Among 15 crystals of two elements, one with a density of 5.1 g/cm³, within 0.3 g/cm³, was sought. Candidates were calculated one after another with HSE03, using VASP.

The candidates are listed below with their known mean atomic mass.

```
candidate           mean atomic mass (u)
SiO2 (I-42d)                        20.0
BN (zinc blende)                    12.4
GaP (zinc blende)                   50.3
BeTe (zinc blende)                  68.3
InAs (zinc blende)                  94.9
HgS (WC type)                      116.3
NaF (rock salt)                     21.0
SiC (zinc blende)                   20.0
CaO (rock salt)                     28.0
HfC (rock salt)                     95.3
EuS (rock salt)                     92.0
K2S (antifluorite)                  36.8
HgSe (zinc blende)                 139.8
MgS (wurtzite)                      28.2
GaAs (zinc blende)                  72.3
```

The search was guided by a trend seen earlier for crystals of two elements: where the mean atomic mass was higher, the density was mostly higher as well.

NaF was calculated first. Its density was 2.8 g/cm³. Since the value fell short of the target, the next candidate was GaP, with a higher mean atomic mass of 50.3 u. Its result was 4.1 g/cm³. Drawing a straight line through the previous two results pointed to a mean atomic mass of about 72.8 u. Among those left, GaAs (72.3 u) was closest. Its result was 5.2 g/cm³. The crystal therefore met the requirement, and the search stopped here.